Calculations with PET-OMat-S, run in UPET 0.3.1, are used to find the biaxial strain in the (001) plane at which NiIrGe2 (Pmn2_1) has a volume per atom of 15.05 Å³ to within 0.01 Å³. The available settings are limited to -0.5, 0, +0.5 and +1 %.

The search starts at +1 %, which gives 15.15 Å³.

0 % is chosen next because the value is too high and stretching a crystal usually gives it more volume. It gives 15.05 Å³. That is close enough to 15.05 Å³, and the search finishes here.